To find the share of Zn replaced by Mg that gives Zn4Cd4Te5Se3 (Pm) an effective hole mass of 0.23 mₑ (within 0.01 mₑ), I ran GPAW with GLLB-SC at several settings. I didn't relax the structures with the method used here. They had been relaxed with r2SCAN beforehand. Keep in mind that the settings are limited to 0, 25, 50, 75 and 100 %.

I began with a run at 75 %. It came out at 0.39 mₑ. The value was too high. With one point I didn't know the direction, so I tried 100 %. That gave 0.44 mₑ. The value moved away from the target, so I turned around. A run at 50 % gave 0.31 mₑ.

Drawing a straight line through the last two points gives about 19 %. The closest I could run was 25 %, which gave 0.27 mₑ. The value moved the right way but didn't get there. So I pushed on to 0 %, which gave 0.23 mₑ. This lies within the tolerance of the target. The search took five runs.